The question in this section is which of 9 crystals of space group Im-3m has a Young's modulus of 95.94 GPa, to within 9.00 GPa. The Young's modulus was calculated one candidate at a time with PET-MAD-S 1.6 in UPET.

The following table shows the mean nearest-neighbour distance of each candidate, which was obtained in earlier calculations.

```
candidate	mean nearest-neighbour distance (Å)
Cs4Sn3PbI12	3.377
Nb3W5	2.789
Sc4CuAu3	2.910
Y3ScCu4	2.954
Ta3W5	2.784
Cs3RbI4	3.951
Y3BiCl12	2.634
Al4CoRu3	2.556
V3W5	2.690
```

Earlier results for crystals of space group Im-3m show that those with a larger mean nearest-neighbour distance mostly have a lower Young's modulus, and this was used to guide the choice of candidates. The calculation for Al4CoRu3, the first candidate, gives 304.10 GPa. The value is above the target, so the next candidate has a larger mean nearest-neighbour distance. This is Cs4Sn3PbI12 (3.377 Å), which gives 19.81 GPa. The value is below the target, so the next candidate has a smaller mean nearest-neighbour distance. This is Y3ScCu4 (2.954 Å), which gives 90.93 GPa. This is within the tolerance, so this crystal is the one that was being looked for.